# Screening crystals of space group C222 by density

Which of 12 crystals of space group C222 has a density of 2.671 g/cm³, within 0.100 g/cm³? We calculate the density for one candidate at a time with MACE-MPA-0+D3(BJ) in MACE 0.3.16. The candidates and their known mean atomic mass are as follows.

```
candidate    mean atomic mass (u)
Ge2CO6                         28
HfTi3O8                        38
Zr2HfTiO8                      45
Cr2MoSi6                       41
Zr2HfSnO8                      51
Al2Ga3InAs6                    69
Al6Sb4AsP                      63
TiSi2O6                        22
Zr2HfGeO8                      47
Ti2SnO6                        34
Si2CO6                         18
Zr2HfSiO8                      43
```

A guide for crystals of space group C222: when the mean atomic mass is higher, the density is mostly higher. Earlier results show this. Al6Sb4AsP is tried first. Its density is 4.008 g/cm³. Since the value is too high, the next candidate has a lower mean atomic mass. That is Zr2HfGeO8, with 47 u. Its result is 5.746 g/cm³. Zr2HfGeO8 breaks the rule, since its result moved away from the target. The mean atomic mass alone does not decide. We continue. Since the value is too high, the next candidate has a lower mean atomic mass. That is Si2CO6, with 18 u. Its result is 2.590 g/cm³. The target was 2.671 g/cm³, and this crystal meets it. We stop after three runs.